The aim here is to find the strain along [100] under uniaxial stress at which Pt2MoSi3 (Pmc2_1) has a density of 10.82 g/cm³, within 0.01 g/cm³. The density was calculated with PBEsol in VASP 6.6.1. The setting can take only the values 0, +1, +2 and +3 %, and no other values were available for the calculations.

The search begins at +2 %, with a result of 10.78 g/cm³. At this point the value is too low. It is known that stretching a crystal usually lowers its density. Following this, we chose +1 %, which gives 10.82 g/cm³. That result lies within the tolerance, so the search stops after two runs.